To find which of 10 crystals of space group Pnma reaches a minimum direct gap of 4.6 eV to within 0.1 eV, candidates were calculated in turn using PBE+D3(BJ) as implemented in CP2K. Before the calculations, the structures were relaxed with PBEsol.

For all candidates, the mean atomic mass is known beforehand, as shown below.

| candidate | mean atomic mass (u) |
|---|---|
| MgSiO3 | 20.1 |
| CsCSN | 47.7 |
| CsCNO | 43.7 |
| Ag2HIO | 71.9 |
| CsSeCN | 59.5 |
| Li2HIO | 31.6 |
| CsTeCN | 71.6 |
| Na2HIO | 38.0 |
| CuSbS2 | 62.4 |
| Cu2HIO | 54.2 |

The choice was guided by earlier results for crystals of space group Pnma, in which a higher mean atomic mass usually accompanied a smaller minimum direct gap.

For CsCSN, the first crystal calculated, the minimum direct gap is 4.2 eV. Since the value falls short of the target, the next candidate is CsCNO, whose mean atomic mass is lower at 43.7 u. Its result is 4.6 eV. This crystal is therefore the one that was sought, and the search ended there.